### A crystal with a chosen Young's modulus, picked from crystals that contain antimony

This entry searches 8 crystals that contain antimony for one with a Young's modulus of 86.4 GPa, within 1.0 GPa. Candidates are calculated one by one with r2SCAN in VASP.

Known volume per atom, taken from earlier calculations, per candidate:

| candidate | volume per atom (Å³) |
|---|---|
| Al4SbAs3 (Pmm2) | 24.404 |
| Ga3SbP2 (P3m1) | 22.938 |
| AlSb (zinc blende) | 29.557 |
| Ni3Sb (Cu3Au type) | 12.603 |
| In2SbAs (P-4m2) | 31.804 |
| MnNi2Sb (Heusler) | 13.709 |
| YSb (rock salt) | 29.960 |
| RuSbO3 (R3c) | 11.977 |

For crystals that contain antimony, earlier results indicate that the Young's modulus is mostly lower where the volume per atom is larger. The search uses this to decide which candidate to try.

1. Starting with Ga3SbP2 gives a Young's modulus of 115.1 GPa.
2. Above the target. A larger volume per atom is needed, so YSb comes next, with 29.960 Å³. Its result is 98.8 GPa.
3. Too high. Next is a crystal with a larger volume per atom, In2SbAs at 31.804 Å³. Result: 63.3 GPa.

Status: no match. Expected volume per atom range: 29.960 Å³ to 31.804 Å³, from the results so far and the search rule. Untried candidates in this range: none. Closest result: YSb, with 98.8 GPa.